From 12 films with (010) faces, a crystal is to be identified whose surface energy is 2.670 J/m², within 0.090 J/m². The surface energy is obtained one candidate at a time from PET-OMat-S+D3(BJ) calculations in UPET. The mean nearest-neighbour distance of each candidate is known from earlier calculations and is listed below.

| candidate | crystal structure | film | mean nearest-neighbour distance (Å) |
|---|---|---|---|
| AlGaInSb3(010) | Imm2 | 6.7 Å | 2.7112 |
| Al2GaAs3(010) | Imm2 | 6.0 Å | 2.4512 |
| Al3InSb2P2(010) | Cm | 6.3 Å | 2.4475 |
| Zn5Te2SeS2(010) | Imm2 | 8.2 Å | 2.4165 |
| CaZrS3(010) | Pnma | 3.7 Å | 2.4577 |
| Sc4AlN5(010) | Immm | 6.6 Å | 2.1553 |
| ZnCdSe2(010) | Pmc2_1 | 7.2 Å | 2.5056 |
| Ga3As2P(010) | Imm2 | 6.0 Å | 2.4028 |
| TaNbP2(010) | Imm2 | 5.0 Å | 2.4609 |
| Si2GeN4(010) | P2_1/m | 5.9 Å | 1.6926 |
| AlGaInP3(010) | Cm | 6.0 Å | 2.3744 |
| Lu2In3N5(010) | Immm | 9.5 Å | 2.3040 |

Among films with (010) faces, the surface energy has in earlier results mostly fallen as the mean nearest-neighbour distance rises, and the search is guided accordingly.

For Sc4AlN5(010), the first candidate, the calculation gives 1.627 J/m².

To raise the result, the search moves to a smaller mean nearest-neighbour distance: Si2GeN4(010), with 1.6926 Å, gives 2.683 J/m².

As this agrees with the target value of 2.670 J/m² within the tolerance, this crystal is the one sought.